**Determination of the biaxial strain in its plane giving a set minimum direct gap for GaSe (single layer)**

Question: at which biaxial strain in its plane does the minimum direct gap of GaSe (single layer) reach 1.66 eV, within 0.04 eV? Answered by calculations with PBEsol in Quantum ESPRESSO. The admissible settings are -1.2, 0, +1.2 and +2.4 %, and no others.

First result, at -1.2 %, is 2.50 eV. Since the first run already sat at an end of the range and came out too high, every remaining candidate lies on one side of it. Next: +1.2 %. Result: 1.94 eV. The linear estimate is about +2.4 %, and the nearest setting available is +2.4 %. It gives 1.68 eV. That meets the target of 1.66 eV within the tolerance, so no further run is needed.

The runs, in order of execution:

| strain (%) | minimum direct gap (eV) |
|---|---|
| -1.2 | 2.50 |
| 1.2 | 1.94 |
| 2.4 | 1.68 |